## The band gap of crystals that contain yttrium: a screening for a specified value

Among 16 crystals that contain yttrium, a crystal with a band gap of 3.542 eV, within 0.100 eV, is sought. Candidates are calculated one after another with PBE+D3(BJ), using VASP.

The formation energy of each candidate is known from earlier calculations and is listed below.

| candidate | formation energy (eV/atom) |
|---|---|
| LiYI2F2 (R3m) | −2.5058 |
| LaYI2O2 (Imma) | −2.9792 |
| YVTe2Se2 (P-6m2) | −0.7120 |
| YI3 (P-31m) | −1.7555 |
| YTaBr7F (P1) | −1.7201 |
| LaYGeI2 (P2/m) | −1.4480 |
| Y2Se3 (R-3m) | −1.8465 |
| Y2HSe2I (Pmm2) | −1.5892 |
| YTaBr4Cl4 (P2) | −1.6266 |
| YTaBr3Cl5 (P1) | −1.6618 |
| Y2Te2S (R-3m) | −1.5864 |
| LiYH2F2 (R3m) | −1.9769 |
| YNbAs2Cl2 (P-6m2) | −0.5675 |
| Y3InSe3S3 (R3m) | −1.6328 |
| LaYC2I2 (Cm) | −1.0844 |
| YCBr (C2/m) | −1.2635 |

Earlier results for crystals that contain yttrium show that those with a higher formation energy mostly have a smaller band gap. This guides the choice of candidates. The first candidate is YVTe2Se2, with a calculated band gap of 0.000 eV. Since the value falls short of the target, the next candidate should have a lower formation energy. The calculation for LiYI2F2, whose formation energy is −2.5058 eV/atom, gives 1.453 eV. To bring the result up, a candidate with a lower formation energy is needed. The next calculation is for LaYI2O2, with a formation energy of −2.9792 eV/atom, and gives 3.540 eV. This lies within the tolerance, and the crystal is accordingly the one being looked for.